Candidates are drawn from 14 crystals of space group R-3m that contain sulfur, and for each in turn the longitudinal speed of sound is calculated with SevenNet-0 in SevenNet 0.13.0. The aim is a value of 3.72 km/s, within 0.10 km/s.

The mean atomic mass of each candidate is already known and is listed below.

```
candidate   mean atomic mass (u)
K2Al2SO3                      27
Cs2Ga2SO3                     61
SnPb4Se3S2                   125
Cs2Sc2SO3                     54
Rb2ZnSeSO6                    40
Ni3SnPbS2                     81
Cd2SeS                        84
In2TeS                        97
Zr2SN                         57
Mg2SeS                        40
BaPbS2                       102
Al2Tl2SO3                     68
Sn2SeS                        87
Pb2SeS                       131
```

The choice is guided by earlier results for crystals of space group R-3m that contain sulfur, in which a higher mean atomic mass is mostly accompanied by a lower longitudinal speed of sound.

1. The first candidate is Pb2SeS, with a longitudinal speed of sound of 3.11 km/s.
2. The result falls short of the target. The next candidate is therefore SnPb4Se3S2, whose mean atomic mass is lower at 125 u, and it yields 3.15 km/s.
3. The value lies below the target, so BaPbS2, whose mean atomic mass of 102 u is lower, is calculated next, giving 3.68 km/s.

As the value meets the target of 3.72 km/s within the tolerance, the search ends with this crystal.